### Screening crystals that contain selenium for a target minimum direct gap

The question is which of 10 crystals that contain selenium has a minimum direct gap of 1.428 eV, to within 0.050 eV. The minimum direct gap is calculated for one candidate at a time with PBEsol in CP2K. Before these calculations, all structures were relaxed with r2SCAN+D3(BJ). The mean atomic mass is available for all the candidates, as follows.

```
candidate   structure  mean atomic mass (u)
W4Se5O3            Cm                  98.2
Pt2Sn2SeS7         Cm                  77.6
H3SeC4         P2_1/c                  16.3
Se2C             Pbcn                  56.7
PH2SeC8F3         P-1                  17.7
W4Se5S3            Cm                 102.2
W4Te3Se5           Cm                 126.1
Se2C             R-3c                  56.7
H3Se2C4NO         P-1                  21.7
AlPSe4           I222                  62.3
```

Among crystals that contain selenium, a higher mean atomic mass has mostly gone with a smaller minimum direct gap in earlier results. The search uses this as a guide. The calculation for Se2C (Pbcn), the first candidate, gives 2.056 eV. As the result is above the target, the next candidate should have a higher mean atomic mass. W4Se5S3, at 102.2 u, comes out at 1.337 eV. On a straight line through the last two results, the target would lie at a mean atomic mass of roughly 96.4 u. Among the remaining candidates W4Se5O3 comes closest, with 98.2 u. It gives 0.941 eV. W4Se5O3 does not follow the rule of thumb: its result is further from the target. Mean atomic mass alone is not enough to guide the choice, and we go on. Since that is too low, AlPSe4 is run next for its lower mean atomic mass (62.3 u). It gives 1.394 eV. This crystal is the one sought, and the search ends.